Target ionisation energy: a search through films with (110) faces

Which of 12 films with (110) faces reaches an ionisation energy of 7.60 eV? A deviation of up to 0.10 eV is accepted. The candidates are calculated one after the other, using PBEsol in GPAW. For each candidate, the mean nearest-neighbour distance was calculated earlier. The table below collects these values.

```json
[
  {"candidate": "TiSnS4(110)", "crystal structure": "Imma", "film": "12.5 Å", "mean nearest-neighbour distance (Å)": 2.40},
  {"candidate": "BAs(110)", "crystal structure": "zinc blende", "film": "16.9 Å", "mean nearest-neighbour distance (Å)": 2.05},
  {"candidate": "GaB2As3(110)", "crystal structure": "Cmc2_1", "film": "16.1 Å", "mean nearest-neighbour distance (Å)": 2.12},
  {"candidate": "In2AsP(110)", "crystal structure": "I-42d", "film": "4.2 Å", "mean nearest-neighbour distance (Å)": 2.52},
  {"candidate": "MgV2O6(110)", "crystal structure": "C2/m", "film": "9.8 Å", "mean nearest-neighbour distance (Å)": 1.72},
  {"candidate": "GeS2(110)", "crystal structure": "I-42d", "film": "13.8 Å", "mean nearest-neighbour distance (Å)": 2.19},
  {"candidate": "HfTiO4(110)", "crystal structure": "I4_1md", "film": "7.1 Å", "mean nearest-neighbour distance (Å)": 1.91},
  {"candidate": "SiCO4(110)", "crystal structure": "C222_1", "film": "4.4 Å", "mean nearest-neighbour distance (Å)": 1.43},
  {"candidate": "Ba2CaMoO6(110)", "crystal structure": "Fm-3m", "film": "8.9 Å", "mean nearest-neighbour distance (Å)": 2.11},
  {"candidate": "ZnSiAs2(110)", "crystal structure": "I-42d", "film": "4.0 Å", "mean nearest-neighbour distance (Å)": 2.32},
  {"candidate": "Rb2Se3(110)", "crystal structure": "Cmc2_1", "film": "12.5 Å", "mean nearest-neighbour distance (Å)": 2.78},
  {"candidate": "AlCuS2(110)", "crystal structure": "I-42d", "film": "5.6 Å", "mean nearest-neighbour distance (Å)": 2.22}
]
```

Earlier results for films with (110) faces show a trend. Those with a larger mean nearest-neighbour distance mostly have a lower ionisation energy. This guides the choice of candidates.

First, In2AsP(110) is tried. Its ionisation energy is 5.24 eV.

Too low. The next pick is HfTiO4(110), whose mean nearest-neighbour distance is smaller, at 1.91 Å. It gives 7.60 eV.

The condition is fulfilled by this crystal. No further candidates are examined.